The pressure is sought at which Zr2Ni (I4/mcm) has a maximum zone-centre phonon frequency without LO shift of 239.5 cm⁻¹ (tolerance 2.0 cm⁻¹). Runs are done with PBEsol in VASP 6.6.1. Calculations are restricted to the settings 0, 2, 4 and 6 GPa.

Starting at 0 GPa, the result is 224.6 cm⁻¹. With 2 GPa, the next run gives 233.8 cm⁻¹. This follows from the first run, which used the outermost setting and returned a value that was too low, so only one side of the range was left to search. Fitting a straight line to the last two results puts the target near 3.2 GPa. A run at 4 GPa, the nearest available setting, yields 242.7 cm⁻¹. Neither 2 GPa nor 4 GPa gives a result within tolerance, although the target of 239.5 cm⁻¹ lies between them and no setting exists in between. The better of the two is 4 GPa, at 242.7 cm⁻¹. A linear estimate places the target at approximately 3.3 GPa.